**Screening crystals of space group R-3m that contain sulfur for a target density**

Among 14 crystals of space group R-3m that contain sulfur, we look for a density of 2.969 g/cm³, allowing 0.200 g/cm³. Candidates are calculated one after another with MACE-MPA-0 in MACE 0.3.16.

The candidates and their known mean atomic mass are as follows.

| candidate | mean atomic mass (u) |
|---|---|
| LiTiS2 | 29.7 |
| KPt2S3 | 87.6 |
| NaInS2 | 50.5 |
| ScAgS2 | 54.2 |
| TiSn3S8 | 55.0 |
| LiInS2 | 46.5 |
| KInS2 | 54.5 |
| CaTi4S8 | 37.5 |
| GeSnS2 | 63.9 |
| SnPb4Te3S2 | 139.4 |
| AgBiS2 | 95.2 |
| KLuS2 | 69.5 |
| Cd2TeS | 96.1 |
| MnNiS2 | 44.4 |

Among crystals of space group R-3m that contain sulfur, a higher mean atomic mass has mostly gone with a higher density in earlier results. We use this to pick candidates.

1. Cd2TeS comes first, and its density is 6.440 g/cm³.
2. To bring the value down, the search moves to a lower mean atomic mass and takes LiTiS2 (29.7 u), which gives 3.048 g/cm³.

The search ends here, since this crystal is the one that matches 2.969 g/cm³.